A minimum direct gap of 1.6 eV, within 0.1 eV, is sought among 9 films with (001) faces. Candidates are calculated one after another with PBE in CP2K 2026.2. Earlier calculations provide the mean nearest-neighbour distance of all candidates. They are collected in the table below.

| candidate | crystal structure | film | mean nearest-neighbour distance (Å) |
|---|---|---|---|
| LaTaO4(001) | C2/m | 14.2 Å | 2.00 |
| ZrHfO4(001) | – | 7 Å, O at the surface | 2.01 |
| Ca3Pb2Br10(001) | – | 11 Å, Pb at the surface | 2.89 |
| Hg(001) | bcc | 9.4 Å | 3.50 |
| SrO(001) | rock salt | 7.8 Å | 2.56 |
| CaO(001) | – | 14 Å, Ca at the surface | 2.39 |
| ZrGeO4(001) | I4_1/a | 10.5 Å | 1.86 |
| PbSe(001) | rock salt | 12.2 Å | 2.89 |
| Si5S2O8(001) | – | 9 Å, S at the surface | 1.67 |

The search was guided by earlier results for films with (001) faces. In these, the minimum direct gap is mostly smaller where the mean nearest-neighbour distance is larger.

First, SrO(001) is tried. It gives a minimum direct gap of 2.5 eV.

This exceeds the target. Ca3Pb2Br10(001) is chosen next, since its mean nearest-neighbour distance of 2.89 Å is larger. The result is 3.1 eV.

The result for Ca3Pb2Br10(001) goes against the rule of thumb. It lies further from the target. Factors other than the mean nearest-neighbour distance matter as well. The search goes on. Since the value is too high, we choose Hg(001), with a larger mean nearest-neighbour distance of 3.50 Å, and obtain 1.6 eV.

This crystal is the one sought. The search needed three runs in total.